### Which of the crystals of space group C222 meets a set Young's modulus

Among 9 crystals of space group C222, we look for a Young's modulus of 223.10 GPa within 7.00 GPa. Candidates are run one after another with PET-OMat-S in UPET 0.3.1.

Below, each candidate is listed with its volume per atom from earlier calculations.

```
candidate     volume per atom (Å³)
Zr2TaGe6                     17.69
Hf2CoNi3Si4                  13.49
TaV2Ge6                      15.42
NiAgSn8                      25.11
NiCuSn8                      24.14
Sc2NbVAl4Sb4                 19.74
Hf2CoPt3Si4                  15.28
Na4Au3PdPb4                  24.78
NiAuSn8                      24.98
```

Earlier results for crystals of space group C222 show that those with a larger volume per atom mostly have a lower Young's modulus. This guides the choice of candidates.

1. First up is Zr2TaGe6: 198.23 GPa.
2. Since the result falls short, the next pick has a smaller volume per atom: TaV2Ge6 at 15.42 Å³, yielding 220.28 GPa.

With this result, the crystal that was looked for is found after two runs.